The isotropic strain at which CsSnI3 (cubic perovskite) reaches a desired energy above the undeformed crystal

This search asks which isotropic strain gives CsSnI3 (cubic perovskite) an energy above the undeformed crystal of 8.5 meV/atom, to within 1.0 meV/atom. Each step is an LDA calculation in the unnamed code. We can compute the crystal only at -3, -2.4, -1.8, -1.2 and −0.6 %.

We start at −0.6 % and obtain 1.0 meV/atom.
So far the result is too low, and physics points the way: the energy rises as the crystal is deformed further. The search therefore tries −1.8 % and obtains 9.1 meV/atom.
This one is within the tolerance, and the search finishes.